### Finding the share of As replaced by N that gives BAs (wurtzite) a chosen band gap

We look for the share of As replaced by N that brings the band gap of BAs (wurtzite) to 5.0 eV within 0.2 eV, calculating with PBEsol in the unnamed code. We can perform runs at 0, 33.3, 50, 83.3 and 100 %, but at no other settings.

The first run, at 0 %, gives 1.0 eV. The starting setting was the most extreme one available, and the value it produced was too low. It follows that the answer must lie among the settings on one side only. The next step therefore takes 50 %, with the result 1.8 eV. The change was in the right sense but too small. A run further along, at 83.3 %, returns 3.5 eV. The value moved toward the target but did not reach it. Going further, to 100 %, gives 5.0 eV. That is within the tolerance, and no further run is needed.